Search over pressure for a given lattice parameter c of AlGaB2N4 (R3m)

The aim is to find the pressure at which the lattice parameter c of AlGaB2N4 (R3m) reaches 28.14 Å, within 0.01 Å. This is determined from r2SCAN calculations in VASP. No runs can be made at settings other than 0, 3, 6 and 9 GPa.

At 0 GPa, the first calculation gives 28.30 Å. The last result is too high. Given that pressure usually shortens the lattice parameters, the search moves to 3 GPa. This setting yields 28.22 Å.

A linear estimate based on the last two runs gives roughly 6.0 GPa. The next run uses 6 GPa, nearest to that, and yields 28.14 Å. The value falls inside the tolerance, which ends the search.

All runs are summarised below in order of execution.

| pressure (GPa) | c (Å) |
|---|---|
| 0 | 28.30 |
| 3 | 28.22 |
| 6 | 28.14 |